**Finding a crystal with a given maximum zone-centre phonon frequency without LO shift among crystals that contain gallium**

Using PBE+D3(BJ) in CP2K 2026.2, we look through 14 crystals that contain gallium one by one for a maximum zone-centre phonon frequency without LO shift of 323.6 cm⁻¹, within 10.0 cm⁻¹. From previous calculations, the volume per atom of each candidate is as follows.

```
candidate   structure  volume per atom (Å³)
GaInSbP           R3m                  27.5
GaAlP2           P3m1                  20.3
GaAlAs2         P-4m2                  22.9
Al2GaSb2As       P3m1                  27.2
Al2GaAsN2        P3m1                  13.7
GaAlN2          P-4m2                  11.0
GaIn2AsN2        Imm2                  17.9
GaIn2Sb3         Imm2                  33.3
Al2GaSbAs2       Imm2                  24.8
GaAlP2          P-4m2                  20.3
Ga2AsP            R3m                  21.6
Ga4Bi2SbP       I-42m                  28.0
GaAlN2            R3m                  11.0
AlGaInAs3        P3m1                  24.8
```

Previous results for crystals that contain gallium point to a trend: a larger volume per atom mostly comes with a lower maximum zone-centre phonon frequency without LO shift. The search follows this trend.

1. Starting with GaAlN2 (R3m), the result is 712.6 cm⁻¹.
2. Since the value is too high, a crystal with a larger volume per atom comes next. That is Ga4Bi2SbP, at 28.0 Å³, and it yields 327.1 cm⁻¹.

This crystal is the one sought, which ends the search after two runs.